Picking a candidate from crystals that contain sulfur by density

Which of these 11 crystals that contain sulfur has a density of 9.42 g/cm³, to within 0.20 g/cm³? We find out by calculating candidates one after another with RPBE+D4 in GPAW.

Here is the known mean atomic mass for every candidate.

```
candidate          mean atomic mass (u)
HgS (rock salt)                     116
TiS2 (CdI2 type)                     37
ZrS (rock salt)                      62
PtS2 (CdI2 type)                     86
MnS (zinc blende)                    43
ZnS (wurtzite)                       49
TaS2 (CdI2 type)                     82
MnS (rock salt)                      43
ZrS2 (CdI2 type)                     52
TaS2 (P6_3/mmc)                      82
SnS2 (CdI2 type)                     61
```

For crystals that contain sulfur, earlier results point to a trend: the mean atomic mass and the density mostly rise together. So a higher mean atomic mass suggests a higher density, and we pick accordingly.

Starting with SnS2, we get a density of 4.65 g/cm³.

That is too low, so we move to a crystal with a higher mean atomic mass: PtS2, at 86 u. It gives 8.77 g/cm³.

We fell short, so the next pick has a higher mean atomic mass. That is HgS, with 116 u, giving 9.40 g/cm³.

This crystal fits the requirement, which wraps up the search after three runs.